We search for the strain along [0001] under uniaxial stress at which the transverse strain of Mg3Zn2CdSe3S3 (P31m) equals −0.704 % within 0.070 %, using PBEsol in the unnamed code. Runs can only be done at -2.4, -1.2, +1.2 and +2.4 %. Nothing in between is available.

A first run at +1.2 % gives a value of −0.343 %. The value so far is too high. Since a crystal that is stretched in one direction usually shrinks across it, the next run moves to +2.4 %, which gives −0.672 %. That is close enough to the target of −0.704 %, so the search stops here after two runs.